For SrGaSiH (P3m1), the biaxial strain in the (0001) plane is varied until the calculated band gap equals 0.258 eV within 0.010 eV. All runs use PBE+D3(BJ) in SIESTA. The geometries were taken from an earlier relaxation with PBEsol. Calculations are available only at the following settings: -2, -1, 0, +1 and +2 %.

At +2 %, the initial run gives 0.182 eV. The first run, at the extreme setting, fell short of the target. The search is thus confined to one side, and the next run, at 0 %, gives 0.287 eV.

From a straight line through the previous two points, the target should be reached at roughly +0.6 %. The next run, at +1 %, gives 0.224 eV. The target of 0.258 eV lies between the results for the neighbouring settings 0 % and +1 %, but neither result is within the tolerance. The closest is 0 %, with 0.287 eV. A straight line between the two results reaches the target at about +0.5 %.